## Crystals that contain gallium: matching a target bulk modulus

Target: a bulk modulus of 49 GPa, within 6 GPa. The candidates are 13 crystals that contain gallium. Their bulk modulus is calculated one by one with MACE-MPA-0 in MACE.

Earlier calculations supply the mean nearest-neighbour distance. The table gives it for every candidate.

| candidate | mean nearest-neighbour distance (Å) |
|---|---|
| Al2Ga2SbP3 (Pm) | 2.417 |
| GaIn2As2P (Imm2) | 2.513 |
| Cs2LiGaI6 (P4/mmm) | 3.101 |
| Al3GaIn6B2Sb12 (P1) | 2.588 |
| Al2Ga4SbAs5 (P3m1) | 2.496 |
| AlGa4BP6 (Cm) | 2.260 |
| MgGa2Sb2 (R-3m) | 2.719 |
| AlGaMo4C2 (P-6m2) | 2.275 |
| LiGa3As2Se2 (P-4m2) | 2.486 |
| AlGa2Ag3O6 (C2/m) | 2.006 |
| NbGaGeC (P3m1) | 2.214 |
| GaInN2 (P4/mmm) | 2.242 |
| Al2GaInSbAs3 (Cm) | 2.521 |

Among crystals that contain gallium, a larger mean nearest-neighbour distance mostly goes with a lower bulk modulus. Earlier results show this. The choice of candidate follows from it. The opening candidate is Cs2LiGaI6, with a result of 7 GPa. The value falls short. A smaller mean nearest-neighbour distance should help. MgGa2Sb2 has 2.719 Å and gives 40 GPa. Linear estimate: the target lies at a mean nearest-neighbour distance of about 2.615 Å. Among those left, Al3GaIn6B2Sb12 is closest, with 2.588 Å. It gives 47 GPa. This crystal is the one sought. The search ends.